The target here is a mean nearest-neighbour distance of 2.1569 Å for MgZnAsF (P3m1), accepted within 0.0008 Å. Runs at different values of the pressure are calculated with PBEsol in the unnamed code until one meets it. Runs are available only at the following settings: 0, 2, 4 and 6 GPa.

The starting point is 0 GPa, and the result there is 2.1498 Å. Because the first run was made at an extreme setting and came out too low, every remaining choice lies on one side of it. The workflow therefore moves to 4 GPa, and this run returns 2.1585 Å. Since the results at 0 GPa and 4 GPa lie on either side of the target, the next run is placed between them, at 2 GPa. It gives 2.1546 Å. No available setting meets the tolerance. The neighbouring settings 2 GPa and 4 GPa give results on either side of 2.1569 Å, and of the two, 4 GPa comes closest with 2.1585 Å. Interpolating linearly between them places the target near 3.2 GPa.